### Finding the biaxial strain in the (110) plane at which Ba2CaWO6 (I4/m) reaches a given minimum direct gap

At which biaxial strain in the (110) plane does Ba2CaWO6 (I4/m) have a minimum direct gap of 3.442 eV, within 0.010 eV? The calculations below, done with r2SCAN in VASP, answer this. The available settings for runs are -4.5, -3, -1.5 and 0 %, and no others.

I started at 0 %, which gives 3.341 eV.

With the first run at the limit of the range giving a value that was too low, every remaining setting lies on one side of it. Next in line was −1.5 %, which gave 3.370 eV.

The last two runs give a linear estimate of about −5.2 %. The next run is at −4.5 %, the nearest setting, and gives 3.463 eV.

With the target between the results at −4.5 % and −1.5 %, the next setting is −3 %, giving 3.412 eV.

No setting reaches the target of 3.442 eV within the tolerance. The target lies between the results for −4.5 % and −3 %, which are neighbouring settings, but neither result is close enough. The closest is −4.5 %, at 3.463 eV. A straight line between the two results reaches 3.442 eV at about −3.9 %.